**Adjusting biaxial strain in the (001) plane to reach a set volume per atom for Cu2SiO4 (I4_1/amd)**

Search over the biaxial strain in the (001) plane for Cu2SiO4 (I4_1/amd), target volume per atom 10.935 Å³, tolerance 0.008 Å³. Method SevenNet-l3i5, program SevenNet 0.13.0. Runs can be set up at 0, +0.8, +1.6 and +2.4 %. Intermediate settings are not possible.

Run 1, at 0 %, gives 11.089 Å³. The starting setting was the end of the available range, and its value was too high. The search can move in one direction only. Next: +1.6 %, giving 10.969 Å³.

A linear estimate gives about +2.05 %. Run at +2.4 %, nearest possible: 10.936 Å³. The target was 10.935 Å³, and this result is within tolerance. Done.